### Zr (hcp): basal-plane product of resistivity and mean free path against pressure

Search for the pressure that brings the basal-plane product of resistivity and mean free path of Zr (hcp) to 14.8 ×10⁻¹⁶ Ω m², within 0.1 ×10⁻¹⁶ Ω m², using PBEsol calculations in the unnamed code. Possible settings for the runs: 0, 2, 4 and 6 GPa only.

Began at 2 GPa and got 14.1 ×10⁻¹⁶ Ω m². That is below the target. With only one point the direction is unclear, so a second run at 0 GPa, giving 14.8 ×10⁻¹⁶ Ω m². That meets the target of 14.8 ×10⁻¹⁶ Ω m² within tolerance. No further runs needed.